Among crystals that contain potassium, a crystal with the wanted elastic constant C11

This search covers 15 crystals that contain potassium and looks for an elastic constant C11 of 75.05 GPa within 10.00 GPa, using SevenNet-0+D3(BJ) as implemented in SevenNet for one candidate after another. The following table collects the formation energy of the candidates from earlier calculations.

| candidate | formation energy (eV/atom) |
|---|---|
| KLiTa2O6 (R3) | −2.72 |
| K2BaMgP2O8 (P-3m1) | −2.71 |
| K3NaTe2O8 (P-3m1) | −1.50 |
| KNa4LiSb2 (R-3m) | −0.43 |
| KNa4AuSb2 (R-3m) | −0.47 |
| K3NaS2O8 (P-3m1) | −2.02 |
| K2CaH2I2 (P4/mmm) | −1.14 |
| RbKSn2O3 (R-3m) | −1.54 |
| KNa4AgSb2 (R-3m) | −0.40 |
| K2PdF6 (Fm-3m) | −2.10 |
| KLaZr2O6 (P4/mmm) | −3.24 |
| KLaSn2O6 (P4/mmm) | −2.26 |
| KLiTaNbS6 (R3) | −1.04 |
| KTaO2 (P6_3/mmc) | −2.19 |
| KLiNb2O6 (R3) | −2.48 |

Earlier results for crystals that contain potassium show that those with a higher formation energy mostly have a lower elastic constant C11. We use this to guide the choice among the candidates.

For KLaSn2O6, the first candidate, the elastic constant C11 is 252.87 GPa.

Above target, so we go to KNa4AuSb2, whose formation energy is higher at −0.47 eV/atom. Result: 42.18 GPa.

From the two latest results, a straight line gives a formation energy of roughly −0.75 eV/atom. Among those left, KLiTaNbS6 is nearest with −1.04 eV/atom, and its result is 54.70 GPa.

The linear estimate says a formation energy of about −1.97 eV/atom. We pick K3NaS2O8, whose formation energy of −2.02 eV/atom is the closest available, and obtain 68.57 GPa.

This is within the tolerance, so the search ends with this crystal after four runs.